**Selecting among crystals of space group Cc by band gap**

The question is which of 10 crystals of space group Cc has a band gap of 1.77 eV, within 0.06 eV. The band gap is calculated with LAK in VASP, one candidate at a time. Geometries come from a separate, earlier relaxation with PBE.

Each candidate comes with a known mean atomic mass, listed here.

```
candidate  mean atomic mass (u)
Si2CSO                     23.2
Ga3AsP2                    57.7
SiGeCSO                    32.2
Ga3P2N                     47.5
Ga2Se3                     75.3
Ge2CSO                     41.1
AlCuSeS                    50.4
SiO2                       20.0
Al3AsP2                    36.3
MgZn3O4                    35.6
```

The choice is guided by earlier results for crystals of space group Cc: in these, a higher mean atomic mass mostly comes with a smaller band gap.

1. The first candidate is AlCuSeS, with a band gap of 2.11 eV.
2. The value is too high, which points to a higher mean atomic mass. The next candidate, Ga3AsP2 at 57.7 u, gives 2.06 eV.
3. The next candidate, Ga2Se3, has a higher mean atomic mass of 75.3 u, chosen because the last result was too high. Its result is 1.74 eV.

This crystal meets the target of 1.77 eV, so the search ends after three runs.